The target is a mean nearest-neighbour distance of 2.047 Å for SnO2 (Pbcn), with a tolerance of 0.001 Å, and the setting to be varied is the biaxial strain in the (001) plane. The calculations are done with r2SCAN in the unnamed code. It should be kept in mind that the runs are restricted to the settings 0, +0.8, +1.6 and +2.4 %.

As a starting point, a run at 0 % yields 2.035 Å. So far the value is too low. Since stretching a crystal usually moves its atoms apart, the next setting should lie on the side that corrects this, and +1.6 % was chosen. It gave 2.050 Å. The target is enclosed by the runs at 0 % and +1.6 %. A calculation at +0.8 %, which lies between them, gives 2.043 Å. No available setting meets the target. The neighbouring settings +0.8 % and +1.6 % give results on either side of 2.047 Å, but both lie outside the tolerance. Of the two, +1.6 % comes closer, with 2.050 Å, and a linear interpolation between them places the target at about +1.26 %.